The question here is at which biaxial strain in the (0001) plane the volume per atom of NbMo3C2N2 (P3m1) reaches 10.701 Å³, within 0.030 Å³. I answered it with PBE calculations in the unnamed plane-wave code. Keep in mind that we can run it at 0, +1.2, +2.4 and +3.6 %, and at no other setting.

The first setting tried was +2.4 %, and it gave 10.895 Å³. Up to now the value is too high. It is known that stretching a crystal usually gives it more volume. Following that, the search moves on to +1.2 %, where the result is 10.702 Å³. This result is close enough to 10.701 Å³, so no further runs are needed. The search took two runs in total.